Objective: find the pressure at which the mean nearest-neighbour distance of TaSbO5 (I4mm) reaches 1.885 Å, within 0.001 Å. Method: PBE calculations in CP2K 2026.2. The accessible settings are limited to 0, 2.5, 5 and 7.5 GPa.

At 0 GPa, the first result is 1.905 Å.
The current value is too high. Since pressure usually brings the atoms closer together, the next run uses 2.5 GPa. It gives 1.895 Å.
Drawing a straight line through the last two points puts the target near 5.0 GPa. The run at 5 GPa, the closest available setting, gives 1.885 Å.
The target of 1.885 Å is met within tolerance, and the search stops here.